The question here is which biaxial strain in its plane sets the band gap of MoS2 (single layer) to 2.384 eV, within 0.050 eV, and we answer it with HSE06 calculations in Quantum ESPRESSO. The crystal structures come from an earlier relaxation with LDA. Calculations are possible at 0, +1.5, +3 and +4.5 % and at no intermediate or further settings.

A first calculation at +1.5 % gives 2.106 eV. The value is too low. With only one run we cannot tell the direction, so we try +4.5 % as well and obtain 1.354 eV. A straight line through the two latest results crosses the target near +0.4 %. We therefore calculate at 0 %, the nearest setting, and get 2.393 eV. The value falls within the tolerance, and the search concludes here.